Selection of a crystal with a prescribed bulk modulus from crystals that contain phosphorus

The aim is to identify, among 11 crystals that contain phosphorus, a crystal whose bulk modulus is 70.5 GPa to within 2.0 GPa. Candidates are calculated one after another with r2SCAN+D3(BJ)-ATM using the unnamed plane-wave code. The table below lists, for each candidate, the volume per atom obtained in earlier calculations.

| candidate | volume per atom (Å³) |
|---|---|
| KBa4P3O (I4/mcm) | 29.12 |
| SrHgPI (Pmm2) | 33.86 |
| InP (zinc blende) | 25.48 |
| In3AsP2 (Imm2) | 26.34 |
| In2SbP (P-4m2) | 29.86 |
| AlP (wurtzite) | 20.36 |
| Al3AsP2 (Cmc2_1) | 21.08 |
| Al2In2SbAsP2 (Pmm2) | 25.38 |
| AlBPN (P3m1) | 11.38 |
| Ga3Sb2P (I-4m2) | 25.45 |
| In4SbP3 (P-43m) | 27.63 |

The choice of candidate is guided by earlier results for crystals that contain phosphorus: where the volume per atom is larger, the bulk modulus is mostly lower. In2SbP is taken first. Its bulk modulus comes out as 55.9 GPa. This result is too low. A crystal with a smaller volume per atom is therefore next. This is In4SbP3, with a volume per atom of 27.63 Å³. It gives 62.4 GPa. A linear estimate from the last two results places the target near a volume per atom of 24.85 Å³. The closest remaining candidate is Al2In2SbAsP2, at 25.38 Å³, which yields 68.7 GPa. The search therefore ends with this crystal, having required three runs in total.